At which share of Si replaced by Sn does the lattice parameter a of Si (diamond) reach 5.76 Å, within 0.06 Å? PBE calculations in VASP 6.6.1 are used to find out. The accessible settings are limited to 0, 25, 50, 87.5 and 100 %.

A first calculation at 50 % returns 6.07 Å. The result is above the target. A run at 0 % shows which way to move, giving 5.47 Å. A straight line through the last two results puts the target near 24 %. We run the nearest available setting, 25 %, and get 5.76 Å. This meets the target within the tolerance, which ends the search.

Table of all runs in chronological order:

```
share replaced (%),a (Å)
50,6.07
0,5.47
25,5.76
```